## Selecting from crystals that contain niobium by Fermi velocity

This section describes a search among 14 crystals that contain niobium for a Fermi velocity of 2.149 ×10⁵ m/s, within a tolerance of 0.200 ×10⁵ m/s. Each candidate was calculated in turn with optB88-vdW as implemented in VASP 6.6.1. The following table gives the known mean atomic mass of each candidate.

```
candidate,mean atomic mass (u)
NbIr3 (Cu3Au type),167.39
TiNbRu2 (Heusler),85.73
NbBiCl (P3m1),112.45
NbMo2 (I4/mmm),94.94
NbSi (Cmmm),60.50
TiNbSi2 (Heusler),49.24
NbMoN2 (P-6m2),54.22
NbMoN2 (Pmm2),54.22
NbSbCl (P3m1),83.37
NbMo (CsCl type),94.43
TiNbAl2 (Heusler),48.68
NbMo3 (Cmmm),95.19
NbIr (P4/mmm),142.56
NbCrN2 (P-6m2),43.23
```

The choice is guided by earlier results for crystals that contain niobium: those with a higher mean atomic mass mostly also have a higher Fermi velocity.

A first calculation for NbIr gives 6.169 ×10⁵ m/s. This is above the target, so we turned to NbSi, whose mean atomic mass of 60.50 u is lower. Its result is 6.849 ×10⁵ m/s. With NbSi, the result went the wrong way, which means the mean atomic mass is not all that counts. We nevertheless continue the search. Since the result is too high, we moved to a lower mean atomic mass and calculated NbCrN2 (43.23 u), obtaining 2.134 ×10⁵ m/s. That matches the target of 2.149 ×10⁵ m/s, so this is the crystal sought, found after three runs.